### Share of S replaced by Se needed to reach a target volume per atom in Na2S3 (Cmc2_1)

We look for the share of S replaced by Se at which the volume per atom of Na2S3 (Cmc2_1) equals 21.733 Å³, allowing a tolerance of 0.200 Å³. The answer comes from calculations with r2SCAN in GPAW 26.7.0. The data set covers the settings 0, 16.7, 66.7, 83.3 and 100 % and no others.

The first run, at 66.7 %, gives 23.936 Å³. Since the result is too high and a single run gives no direction, the next calculation is at 83.3 %. The result is 24.370 Å³.

The value moved away from the target, so the next calculation goes the other way, to 0 %. The result is 21.242 Å³. A linear estimate from the last two results puts the target near 13 %. We run the closest available setting, 16.7 %, and obtain 21.678 Å³. This is close enough to 21.733 Å³ to stop, after four runs in total.